Which of 8 crystals of space group I-4 has a shear modulus of 19.2 GPa, within 2.0 GPa? The shear modulus is calculated for one candidate at a time, with MACE-MPA-0 in MACE 0.3.16.

The following table gives the mean nearest-neighbour distance of the candidates, as obtained in earlier calculations.

| candidate | mean nearest-neighbour distance (Å) |
|---|---|
| LiCdAgSiS4 | 2.30 |
| Ga2CdO4 | 1.92 |
| Li2CdSiS4 | 2.28 |
| AlGaAg2Te4 | 2.70 |
| RbLaAu4O8 | 2.12 |
| CaCu2PbSe4 | 2.53 |
| ZrHfSiGeO8 | 1.80 |
| LiAgB2O4 | 1.70 |

Among crystals of space group I-4, a larger mean nearest-neighbour distance has mostly been found together with a lower shear modulus in earlier results. The search makes use of this.

1. The first candidate is AlGaAg2Te4, and its shear modulus comes out as 14.6 GPa.
2. Too low. We move to a smaller mean nearest-neighbour distance and take CaCu2PbSe4, whose mean nearest-neighbour distance is 2.53 Å. The result is 4.5 GPa.
3. For CaCu2PbSe4, the value moved away from the target, contrary to the rule of thumb. Evidently the mean nearest-neighbour distance does not decide the outcome alone, and the search goes on. Since the value lies below the target, LiCdAgSiS4 follows, with its smaller mean nearest-neighbour distance of 2.30 Å. It yields 17.4 GPa.

With this value the target of 19.2 GPa is met within the tolerance, and this crystal is taken as the one sought.